We searched 12 crystals of space group Pmm2 for one with a formation energy of −2.214 eV/atom, within 0.100 eV/atom. Each candidate was calculated in turn with r2SCAN+rVV10 in the unnamed plane-wave code. The candidates and their mean nearest-neighbour distance, taken from earlier calculations, are given below.

| candidate | mean nearest-neighbour distance (Å) |
|---|---|
| ReMo3Te8 | 2.7013 |
| NbWSe3S | 2.5006 |
| ReMo3S8 | 2.3912 |
| HfGeSn2O8 | 1.9716 |
| NbPb2BiO6 | 2.0772 |
| MgSn5O6 | 2.1279 |
| BaSrTi2O6 | 2.0785 |
| Ca2TaBiO6 | 2.0462 |
| ReMo3Se8 | 2.5143 |
| CaZr2PbO6 | 2.1079 |
| Ca2NbBiO6 | 2.0456 |
| HfTa2GeO8 | 2.0078 |

Among crystals of space group Pmm2, a larger mean nearest-neighbour distance mostly goes with a higher formation energy, according to earlier results. This trend guided the search.

The first calculation, for ReMo3Se8, gives −0.608 eV/atom. To lower the result, we chose MgSn5O6, whose mean nearest-neighbour distance is smaller (2.1279 Å). This gives −1.597 eV/atom. The result exceeds the target. HfGeSn2O8, with its smaller mean nearest-neighbour distance of 1.9716 Å, gives −2.179 eV/atom. The result lies within the tolerance. This crystal is the one sought for a target of −2.214 eV/atom, found after three runs.